**Screening crystals of space group P1 by volume per atom**

Our target is a volume per atom of 29.38 Å³, with a tolerance of 0.30 Å³, somewhere among 9 crystals of space group P1. We calculate the candidates one by one with PET-OMAD-S in UPET.

The table below lists the mean atomic mass of each candidate, which is already known.

| candidate | mean atomic mass (u) |
|---|---|
| CdCu2SnTe4 | 108.58 |
| Pb4TeS3 | 131.57 |
| Ga7Sb3As2P2 | 76.08 |
| Al2Ga3InP6 | 46.98 |
| SiGeSnPb2C3 | 83.73 |
| Mg2ZnCdTe4 | 92.10 |
| ZnCdHg10Te12 | 154.79 |
| Si5GeSn2 | 56.31 |
| Na6AsPSe4S4 | 43.00 |

Earlier results for crystals of space group P1 show that those with a higher mean atomic mass mostly have a larger volume per atom. This guides which candidate to try next.

For the first candidate, Ga7Sb3As2P2, the calculation gives 24.11 Å³.

Since the value is too low, we pick CdCu2SnTe4, whose mean atomic mass is higher at 108.58 u. The calculation gives 29.63 Å³.

That settles it after two runs: this crystal is the one we were looking for.